### Searching crystals of space group Pm for a given volume per atom

Among 10 crystals of space group Pm, one is sought whose volume per atom is 25.7 Å³, within 0.6 Å³. Each candidate is calculated in turn, using LDA in VASP 6.6.1.

For each candidate, the known mean atomic mass is listed below.

| candidate | mean atomic mass (u) |
|---|---|
| HfCo3Si4 | 58 |
| AlGaIn2SbAs3 | 84 |
| Cu5AgSn2 | 83 |
| AlIn4SbAsP3 | 78 |
| Zr4As5P3 | 69 |
| Ti2PtIrSi4 | 74 |
| Ni4Si3Ge | 49 |
| HfWO5 | 63 |
| Al2GaInP4 | 45 |
| NiCu2Sn | 76 |

Earlier results for crystals of space group Pm show that those with a higher mean atomic mass mostly have a larger volume per atom. This guides the choice.

First, Ti2PtIrSi4 is calculated. The result is 13.8 Å³. This lies below the target. A crystal with a higher mean atomic mass is tried next: AlGaIn2SbAs3, at 84 u. The result is 26.1 Å³. This crystal is the one sought. The search took two runs.